Target: work function of 3.58 eV, tolerance 0.05 eV. Candidates: 12 films that contain titanium. Method: PBE. Program: VASP. Calculations are made one candidate at a time. Values of mean nearest-neighbour distance for all candidates are available from earlier calculations and are given in the table.

| candidate | crystal structure | film | mean nearest-neighbour distance (Å) |
|---|---|---|---|
| TiCoNiSi6(100) | I4mm | 3.7 Å | 2.358 |
| Ti2CN(110) | P4/mmm | 6.4 Å | 2.094 |
| TiW(010) | Cmmm | 9.1 Å | 2.682 |
| TiBeB(11-20) | P-6m2 | 8.2 Å | 2.012 |
| TiAl2(010) | Cmmm | 6.1 Å | 2.741 |
| HfTiVN3(010) | Imm2 | 8.7 Å | 2.091 |
| Ti2Nb(0001) | – | 14 Å, Nb at the surface | 2.882 |
| Hf2TiC3(10-10) | P-3m1 | 11.2 Å | 2.155 |
| Ti2PdPtSi2(100) | Pmn2_1 | 3.8 Å | 2.505 |
| HfTiSi2(100) | Pmn2_1 | 5.6 Å | 2.495 |
| TiMnSb2(11-20) | P-3m1 | 4.0 Å | 2.713 |
| Ti3Al2Ga(001) | P2/m | 6.9 Å | 2.771 |

The choice is guided by earlier results for films that contain titanium: in these, the work function is mostly larger where the mean nearest-neighbour distance is larger.

Run 1, HfTiVN3(010): 2.85 eV. Since the value falls short of the target, the search moves to a larger mean nearest-neighbour distance. HfTiSi2(100), at 2.495 Å, gives 3.94 eV. Joining the last two results by a straight line gives a mean nearest-neighbour distance of about 2.362 Å for the target. The closest candidate left is TiCoNiSi6(100), at 2.358 Å, which yields 4.67 eV. The value for TiCoNiSi6(100) deviates from the trend expected from its mean nearest-neighbour distance. Factors other than mean nearest-neighbour distance evidently contribute. The search goes on. To lower the result, Ti2CN(110) is chosen, whose mean nearest-neighbour distance is smaller (2.094 Å). Its value is 3.50 eV. Linear estimate: target at mean nearest-neighbour distance ≈ 2.112 Å. Nearest remaining candidate: Hf2TiC3(10-10), mean nearest-neighbour distance 2.155 Å. Result: 3.59 eV. The result agrees with the target of 3.58 eV within the tolerance. This crystal is therefore the one sought, found after five runs.